**On the pressure needed for a given density in TiMo (Cmmm)**

For TiMo (Cmmm), the aim is a density of 8.34 g/cm³, within 0.03 g/cm³, and the pressure needed for it is sought through calculations with LDA in SIESTA 5.4.2. Runs could be performed at 0, 4, 8, 12 and 16 GPa and at no other settings.

Starting at 16 GPa, the value obtained is 8.48 g/cm³. The value so far was too high. Since pressure raises the density, the next run moved to 8 GPa, which gave 8.21 g/cm³.

A straight line through the last two runs reaches the target at about 11.9 GPa. The nearest available setting is 12 GPa, which gives 8.35 g/cm³. That result is within the tolerance, and no further runs were needed.